# Screening of crystals of two elements for a specified Debye temperature

Which of the 15 crystals of two elements has a Debye temperature of 249.5 K, within 20.0 K? To answer this, candidates were calculated one after another with PBEsol in SIESTA 5.4.2.

For reference, the previously calculated volume per atom of each candidate is given in the table.

```
candidate,structure,volume per atom (Å³)
ScRu,CsCl type,15.9
GaN,rock salt,9.6
ScGa3,Cu3Au type,16.8
ScSe,NiAs type,20.1
GaP,zinc blende,20.5
ScN,NiAs type,11.6
LaMg3,Fm-3m,25.6
ZrS,NiAs type,17.2
In2Pd,antifluorite,21.7
BaS,rock salt,32.1
GaN,zinc blende,11.5
LiAg7,Fm-3m,16.4
Al2Cu,I4/mcm,14.6
SiSn,zinc blende,27.3
NbGe2,I4/mmm,16.1
```

Earlier data for crystals of two elements suggest that the volume per atom and the Debye temperature vary in opposite directions: where the volume per atom is larger, the Debye temperature is mostly lower. The choice of candidates followed this pattern.

GaP was calculated first, with a Debye temperature of 435.3 K. The result lies above the target. The next candidate, SiSn, has a larger volume per atom (27.3 Å³) and gave 318.8 K. Joining the last two results by a straight line gives a volume per atom of approximately 31.3 Å³ for the target. The candidate nearest to this, BaS (32.1 Å³), returned 258.2 K. As the value lies within the tolerance, this is the crystal sought, found after three runs.